**ZnTe (zinc blende): the thickness of a film with (110) faces that gives the wanted band gap**

Calculations with PBE0@PBE in GPAW are used to find the thickness of a film with (110) faces at which ZnTe (zinc blende) has a band gap of 3.9 eV, to within 0.1 eV. The crystal structures had been relaxed beforehand with PBEsol. No settings other than 4.3, 8.6, 13 and 17.3 Å were considered in the runs.

At 8.6 Å, the first run yields 3.5 eV.

This is too low, and the direction of the required change is not known from one run, so a second run is made at 4.3 Å. It gives 4.0 eV. This result lies within the tolerance, so no further runs are made.